# Finding the thickness of a film with (10-10) faces at which Sr2MgH6 (P-3m1) has a desired electron affinity

The aim was to find the thickness of a film with (10-10) faces at which Sr2MgH6 (P-3m1) attained an electron affinity of 1.27 eV within 0.01 eV. Calculations were performed with PBE in GPAW 26.7.0. Structural relaxation had been performed beforehand with PBEsol. Only the settings 4.7, 9.4, 14.1 and 18.7 Å were available for the calculations.

The search began at 18.7 Å, which gave 1.14 eV. With the first result too low at an end of the available range, all remaining candidates lay on a single side. 9.4 Å was tried next and gave 1.22 eV.

The previous step moved toward the target without reaching it. A run further along, at 4.7 Å, yielded 1.27 eV. This met the target of 1.27 eV within the tolerance, completing the search after three runs.

For reference, the complete set of runs is tabulated below in the order of execution.

```
thickness (Å)	electron affinity (eV)
18.7	1.14
9.4	1.22
4.7	1.27
```